## Selecting by formation energy among crystals of space group R3

Among 12 crystals of space group R3, I wanted to find one with a formation energy of −0.752 eV/atom, allowing 0.030 eV/atom. Rather than calculating all of them, I computed the formation energy with PBE+D3(BJ) in Quantum ESPRESSO 7.5 for one candidate after another.

From earlier calculations, the mean nearest-neighbour distance of each candidate is already known. I list these values in the following table.

| candidate | mean nearest-neighbour distance (Å) |
|---|---|
| LaAsI6 | 2.9171 |
| ZnPO3 | 1.6551 |
| SnPbCl6 | 2.5239 |
| Sn3Se4S2 | 2.6565 |
| SnPbBr6 | 2.6980 |
| CdPO3 | 1.7010 |
| CdSnBr6 | 2.6679 |
| ZnCdP2O6 | 1.6822 |
| CdGeBr6 | 2.5490 |
| SbAsI6 | 2.8909 |
| SnPbI6 | 2.9490 |
| BiSbI6 | 3.0419 |

In earlier results for crystals of space group R3, the mean nearest-neighbour distance and the formation energy have mostly risen together, a larger mean nearest-neighbour distance going with a higher formation energy. I follow this trend in picking the next candidate. The first candidate is CdGeBr6, with a formation energy of −0.832 eV/atom. The result is below the target. Moving to a larger mean nearest-neighbour distance, I took CdSnBr6, at 2.6679 Å, which gives −0.968 eV/atom. Contrary to expectation, CdSnBr6 moves the result away from the target. The mean nearest-neighbour distance is thus only a partial guide, but I keep to the search. As the value is too low, I went on to BiSbI6, whose mean nearest-neighbour distance of 3.0419 Å is larger. The calculation gives −0.743 eV/atom. That matches the target of −0.752 eV/atom, and the search among the crystals is complete.